**Finding a crystal with a target formation energy among crystals that contain calcium**

We want to find, among 11 crystals that contain calcium, one with a formation energy of -0.519 eV/atom (within 0.100 eV/atom). Each candidate is calculated in turn using PBEsol in the unnamed code.

The mean nearest-neighbour distance values below come from earlier calculations, one for each candidate.

| candidate | mean nearest-neighbour distance (Å) |
|---|---|
| BaSr2CaSb2O (I4mm) | 2.79 |
| Ca2Ge3O8 (C2/m) | 1.94 |
| CaSeO4 (Cmcm) | 1.77 |
| CaCu2Sb2 (P-3m1) | 2.67 |
| Ca2LaTaO6 (C2/m) | 2.10 |
| Ca2SiGeN4 (I-4) | 1.93 |
| CaIn2 (P6_3/mmc) | 3.01 |
| CaCdBi4O12 (Pm) | 2.12 |
| CaZrF6 (Fm-3m) | 2.04 |
| CaNdMg4 (F-43m) | 3.24 |
| Ca2ZrTiO6 (P4/mmm) | 2.12 |

Among crystals that contain calcium, the earlier results show a trend: a larger mean nearest-neighbour distance mostly comes with a higher formation energy. This tells us where to look. Starting with BaSr2CaSb2O, the calculated formation energy is -1.609 eV/atom. That is too low, so the next candidate should have a larger mean nearest-neighbour distance: CaNdMg4, with 3.24 Å. It gives -0.084 eV/atom. A straight line through the last two results puts the target at a mean nearest-neighbour distance of about 3.11 Å. Of the remaining candidates, CaIn2 is closest, at 3.01 Å, and it gives -0.495 eV/atom. So this is the one, and the search ends after three runs.